Screening crystals that contain arsenic by density

From 14 crystals that contain arsenic, find one with a density of 3.89 g/cm³, to within 0.07 g/cm³. Candidates are calculated singly with PET-MAD-S 1.6 in UPET 0.3.1. The mean atomic mass of each candidate is already known:

```
candidate      structure  mean atomic mass (u)
Al2In4As3N3         P3m1                  65.0
Al3B2As2N3           R3m                  29.4
Al2Ga3As5          I-4m2                  63.8
In4As3P               Pc                  89.4
Al2In3Sb4As          R3m                  96.0
Al4In4Sb3AsP4        R3m                  70.7
AlGaAsN               Pc                  46.4
AlGa3Sb3As          Amm2                  84.5
GaIn4As5             R3m                  90.4
Al12Sb3As8P           Cm                  55.0
In5Sb2AsN2            C2                  92.1
KAsTe2            P4/mbm                  92.3
GaBAsP               R3m                  46.6
Al5As2P3              C2                  37.8
```

Earlier results for crystals that contain arsenic show that those with a higher mean atomic mass mostly have a higher density. This guides the choice of the next candidate. First comes GaBAsP. Its density is 4.60 g/cm³. That is too high, so a crystal with a lower mean atomic mass comes next: Al3B2As2N3, with a mean atomic mass of 29.4 u. It gives 3.89 g/cm³. Here the crystal meets the target of 3.89 g/cm³, and no further candidates need checking.